## Progress on finding a wanted band gap among crystals that contain zinc

Which of 13 crystals that contain zinc has a band gap of 3.740 eV, within 0.100 eV? We calculate the band gap one candidate at a time with G0W0@PBEsol in VASP. All structures have already been relaxed with PBE, and we use them as they are.

Below, we list the mean atomic mass of each candidate, available before the search.

| candidate | mean atomic mass (u) |
|---|---|
| BaZnNF (P4/nmm) | 59 |
| Zn2SeS (P-4m2) | 60 |
| MgZnO2 (Pmc2_1) | 30 |
| BaZnPF (P4/nmm) | 63 |
| ZnO (zinc blende) | 41 |
| KZnP (P6_3/mmc) | 45 |
| MgZnO2 (R-3m) | 30 |
| ZnCdSeS (P3m1) | 72 |
| Mg3ZnO4 (P3m1) | 25 |
| MgZnO2 (Cmmm) | 30 |
| MgZn3O4 (Cm) | 36 |
| MgZnW2O8 (P2) | 49 |
| ZnBeS2 (P-4m2) | 35 |

Among crystals that contain zinc, a higher mean atomic mass mostly goes with a smaller band gap, according to earlier results. The search uses this to pick candidates. The first candidate is ZnO, and its band gap comes out at 1.593 eV. The result is too low, so we move to a crystal with a lower mean atomic mass: Mg3ZnO4, with 25 u. It gives 3.923 eV. To bring the value down, we take MgZnO2 (Pmc2_1), a crystal with a higher mean atomic mass of 30 u. The result is 3.647 eV. This crystal is the one the search looks for, so it ends here.